The task is to find, among 10 crystals that contain zinc, a crystal whose effective hole mass is 0.381 mₑ within 0.020 mₑ. Each candidate is calculated in turn with PBEsol, using GPAW with local orbitals. Before these calculations were made, each structure was relaxed using r2SCAN. For each candidate the band gap has been calculated before, and the values are listed in the table.

```
candidate   structure  band gap (eV)
ZnCd2Te2Se       Imm2            0.5
Mg2Zn2SeS3       Pmm2            2.1
Zn2Cd2Se3S         Pm            0.8
ZnHgS2             Cm            0.4
MgZn3SeS3          Pm            1.9
Zn2Pb2Se3S         Pm            0.9
MgZnHgS3         P3m1            0.8
ZnS            P6_3mc            2.0
Zn5Te4Se           Cm            1.0
Zn4SeS3          Pmm2            1.7
```

For crystals that contain zinc, earlier results indicate that the effective hole mass is mostly larger where the band gap is larger. We let this steer the search. We begin with Mg2Zn2SeS3, and its effective hole mass is found to be 0.719 mₑ. Since the value is too high, we choose Zn5Te4Se, with a smaller band gap of 1.0 eV, and obtain 0.193 mₑ. To bring the value up, we move to Zn4SeS3, whose band gap of 1.7 eV is larger. Its result is 0.326 mₑ. The straight line through the last pair of results reaches the target at a band gap of about 2.0 eV. We therefore take ZnS, whose band gap is 2.0 eV, and find 0.383 mₑ. This is the crystal that meets the target of 0.381 mₑ, and we stop after four runs.